## CdS (zinc blende): adjusting the share of S replaced by I to obtain a set maximum gap near the Fermi level

This search looked for the share of S replaced by I that gave CdS (zinc blende) a maximum gap near the Fermi level of 1.35 eV, within 0.01 eV. The maximum gap near the Fermi level was calculated with r2SCAN, using the unnamed plane-wave code. For this question, the available settings were 0, 3.7, 6.25 and 12.5 %, and each run used one of these values.

The first setting tried was 3.7 %, and the result was 1.50 eV. The value was above the target. Since one run could not show the direction, a second run was made at 0 %, which gave 1.54 eV. Going the other way, the next run was made at 6.25 %. It gave 1.49 eV. The last step had gone in the right direction but not far enough, so the next run was at 12.5 %, further on. This gave 1.35 eV. The result was within the tolerance, and the search ended here after four runs.